## Which biaxial strain in the (110) plane gives ZrGeO4 (I-4m2) the wanted mean nearest-neighbour distance

Using LDA in Quantum ESPRESSO, I searched for the biaxial strain in the (110) plane at which ZrGeO4 (I-4m2) has a mean nearest-neighbour distance of 1.9060 Å, to within 0.0020 Å. The available runs cover -1.5, 0, +1.5 and +3 % and nothing in between.

Starting at 0 %, I obtain 1.9156 Å.

At this point the value was too high, and it is known that stretching a crystal usually moves its atoms apart. Following that, I tried -1.5 %, which gave 1.9063 Å.

That is within the tolerance, so I ended the search here after two runs.